I looked for a crystal among 10 films that contain zinc with an ionisation energy of 4.744 eV within 0.040 eV, calculating one candidate at a time with PBE in GPAW.

Previous calculations provide the band gap for all candidates, as follows:

| candidate | crystal structure | film | band gap (eV) |
|---|---|---|---|
| ZnAs(010) | Pbca | 7.3 Å | 1.06 |
| Zn2CdTe3(11-20) | P3m1 | 6.7 Å | 1.63 |
| ZnF2(110) | rutile | 6.8 Å | 3.37 |
| ZnSnAs2(11-20) | P3m1 | 8.4 Å | 0.54 |
| Mg3ZnO4(110) | P4/mmm | 10.7 Å | 2.38 |
| MgZn2CdTe4(010) | Cm | 4.5 Å | 2.31 |
| MgZn3Se2S2(11-20) | P3m1 | 6.0 Å | 2.40 |
| ZnCd2Te3(100) | I-4m2 | 6.9 Å | 1.46 |
| MnZnTeO(11-20) | P3m1 | 5.9 Å | 0.68 |
| ZnCd2SeS2(010) | Imm2 | 6.2 Å | 1.52 |

In earlier results for films that contain zinc, the ionisation energy was mostly higher where the band gap was larger. I took this as the guide for the search. First candidate: Zn2CdTe3(11-20), giving 5.290 eV. The result is above the target, so I took ZnAs(010), with a smaller band gap of 1.06 eV. It gives 4.880 eV. A linear estimate through the last two results puts the band gap at about 0.87 eV. The nearest remaining crystal, MnZnTeO(11-20) at 0.68 eV, gives 4.769 eV. That meets the target of 4.744 eV, and the search stops after three runs.